## Searching point defects in crystals that contain antimony for a wanted substitution energy

Here the candidates are 13 point defects in crystals that contain antimony, and the target is a substitution energy of 2.06 eV within 0.08 eV. We compute it with PBEsol in the unnamed plane-wave code for one crystal at a time. Earlier calculations give the distance to the site's neighbours of each candidate, as listed in the table below.

| candidate | crystal structure | defect | mean distance to neighbours (Å) |
|---|---|---|---|
| In2Bi2Sb2Te9 | – | Cd-doped, sheet, cell of 30 atoms | 3.04 |
| CoSbS | P2_13 | Cl-doped, cell of 48 atoms | 2.44 |
| AlGaIn2SbAs3 | Pm | Fe-doped, cell of 32 atoms | 2.41 |
| Ga2SbAs | R3m | Si-doped, cell of 28 atoms | 2.41 |
| La2Sb | I4/mmm | As-doped, cell of 30 atoms | 3.24 |
| ZnSiSb2 | R3m | Sn-doped, cell of 52 atoms | 2.86 |
| Ga4GeSb2Se | I-42m | Bi-doped, cell of 40 atoms | 2.69 |
| In2SbP | R3m | Se-doped, cell of 28 atoms | 2.74 |
| Pt2Bi3Sb | R-3 | Al-doped, cell of 24 atoms | 2.68 |
| Mg6GaSb | Pmm2 | Bi-doped, cell of 32 atoms | 3.19 |
| In6SbP5 | Cm | Sn-doped, cell of 36 atoms | 2.73 |
| Cd2Sn2Sb3P | C2 | Pb-doped, cell of 32 atoms | 2.83 |
| ZnGeSb2 | I-42d | Sn-doped, cell of 32 atoms | 2.62 |

For point defects in crystals that contain antimony, earlier results suggest a simple rule: a larger distance to the site's neighbours usually means a lower substitution energy. We let this rule steer the search.

We start with Bi-doped Mg6GaSb and obtain 0.21 eV. The result is below target, so Cl-doped CoSbS, with a smaller distance to the site's neighbours of 2.44 Å, is next. It gives 1.05 eV. As the value falls short of the target, the next candidate is chosen with a smaller distance to the site's neighbours. This is Fe-doped AlGaIn2SbAs3 (2.41 Å), which yields 2.03 eV. This is the crystal that meets the target of 2.06 eV, so the search is complete.